**Search among crystals that contain nitrogen for a given density**

This search covers 15 crystals that contain nitrogen, and the aim is a density of 10.13 g/cm³ within 0.30 g/cm³. Candidates are calculated one by one with PBE in VASP 6.6.1. The following table gives the mean atomic mass of each candidate, which is already known.

```
candidate    structure  mean atomic mass (u)
Sc3Al13N16          Cm                    22
Ca2Sn2N       P6_3/mmc                    66
Sc2AlN2          P-6m2                    29
Ca2Sn2N             Pm                    66
BN                Cmcm                    12
PN                Cmmm                    22
Mg2SiN2         P4/mbm                    21
ScGa2N3          P-3m1                    38
Zn2SnN3           R-3m                    49
MgGaTl2C6N6      Fm-3m                    41
Sc2NF3           P-6m2                    27
ScAl7N8           P3m1                    22
Ta2SiN2          P-3m1                    84
Ga2PN              R3m                    46
Ta2AlN3           P3m1                    72
```

For crystals that contain nitrogen, earlier results point to a link: a higher mean atomic mass usually comes with a higher density. The search uses this as a guide.

Starting with Mg2SiN2, the calculation gives 3.38 g/cm³.

With the result too low, Ta2SiN2 is chosen for its higher mean atomic mass of 84 u. It yields 10.23 g/cm³.

Here the search stops, since this crystal meets the target within the tolerance.